The exercise asked at which share of In replaced by Ga the volume per atom of In2SbP (P-4m2) reached 30.149 Å³, within 0.300 Å³. Calculations with PBE+D3(BJ) in CP2K were used to answer it. Only 0, 25, 50, 75 and 100 % were open to calculation, so the answer had to be chosen from among these values.

A first run was made at 75 %. It gave 25.849 Å³.

Too low, but one run alone did not reveal which way to move. A run at 25 % followed and gave 28.771 Å³.

According to a straight line through the two latest points, the target lay near 1 %. A run at 0 %, as close to this as possible, gave 30.349 Å³.

The value was within the tolerance of the target, which ended the search.

For reference, the runs were tabulated as follows, in the sequence in which they were performed.

```
share replaced (%)	volume per atom (Å³)
75	25.849
25	28.771
0	30.349
```